The aim is to locate the biaxial strain in the (110) plane for which HfN (rock salt) has a Drude plasma energy of 9.39 eV, accurate to 0.01 eV, and unnamed-code calculations at the PBEsol level serve this purpose. Calculations are available only at -3.6, -2.4, -1.2 and 0 %, so the answer has to be drawn from these settings.

The first run, at 0 %, gives 9.34 eV. A value that is too low at the very end of the range leaves only the settings on one side to be tried, and the search accordingly moved to -1.2 %, where the result was 9.39 eV. Since this meets the target of 9.39 eV within the tolerance, the search ended here, having required two runs in all.